Calculations with PBEsol in VASP are used to find the thickness of a film with (100) faces at which the work function of NbGa3 (I4/mmm) matches 4.039 eV, with a tolerance of 0.020 eV. Runs were possible at 3.8, 5.7, 7.5 and 9.4 Å only, and the discussion below is confined to these settings.

Beginning at 7.5 Å, the first run returns 4.489 eV. This value is above the target, and a single run does not reveal in which direction the setting should change. A second calculation is therefore made at 5.7 Å, giving 4.484 eV.

The value moved towards the target but did not reach it. A calculation further along, at 3.8 Å, gives 4.041 eV. The result agrees with the target of 4.039 eV to within the tolerance, so no further runs are required.